Which of 13 crystals of space group P3m1 has an effective hole mass of 0.384 mₑ, within 0.030 mₑ? To answer this, the effective hole mass is computed for each candidate in turn, with LAK in VASP. The structures used here had been relaxed previously with a separate method, PBEsol.

Values of minimum direct gap from earlier calculations are available for all candidates and are given below.

| candidate | minimum direct gap (eV) |
|---|---|
| Al7InN8 | 2.111 |
| Al7GaN8 | 4.504 |
| ScBN2 | 2.513 |
| AlBN2 | 5.939 |
| Al4Ga2P5N | 0.491 |
| AuBiO2 | 1.174 |
| Zn3Cd3Se5S | 1.559 |
| Cd5HgTeSe5 | 0.314 |
| MgZn3TeS3 | 1.129 |
| YScGaN3 | 2.426 |
| Al2GaInN4 | 2.000 |
| Zn3Be3Se5S | 3.165 |
| Cd5HgSeS5 | 1.173 |

The choice was guided by a trend found in earlier results for crystals of space group P3m1: where the minimum direct gap is larger, the effective hole mass is mostly larger as well.

1. The first candidate is ScBN2, with a calculated effective hole mass of 1.050 mₑ.
2. To lower the result, a candidate with a smaller minimum direct gap is selected: Cd5HgTeSe5 (0.314 eV), giving 0.270 mₑ.
3. A linear estimate based on the two most recent results suggests a minimum direct gap near 0.635 eV. Calculated next is Al4Ga2P5N, the nearest remaining at 0.491 eV, giving 0.405 mₑ.

This crystal is therefore the one sought.